Using PBE+D4 in CP2K, I searched 14 single layers for a band gap of 4.021 eV, within 0.100 eV, one calculation at a time.

I started from earlier calculations, which provide the mean nearest-neighbour distance of every candidate, as listed below.

| candidate | mean nearest-neighbour distance (Å) |
|---|---|
| B2PN | 1.56 |
| Ga2TeSe | 2.51 |
| AlB2N3 | 1.52 |
| AlGaCl6 | 2.34 |
| In2SeS | 2.60 |
| In4TeSe2S | 2.65 |
| InSbSe3 | 2.78 |
| In2S3 | 2.50 |
| Sb2Te3 | 3.04 |
| AlBP2 | 1.96 |
| Bi2Sb2Te3Se3 | 2.92 |
| CdCl2 | 2.66 |
| GaAgSeS | 2.46 |
| Bi2Te3 | 3.10 |

In earlier results for single layers, a larger mean nearest-neighbour distance is mostly paired with a smaller band gap. I used that pattern to decide which candidate to try. The first candidate is In2S3, and its band gap comes out as 1.743 eV. That is too low, so next comes a crystal with a smaller mean nearest-neighbour distance: B2PN, with 1.56 Å. It gives 1.891 eV. Falling short of the target, I turned to a crystal with a smaller mean nearest-neighbour distance, AlB2N3 at 1.52 Å. It gives 4.014 eV. With this, the search is over: this crystal is the one I was after.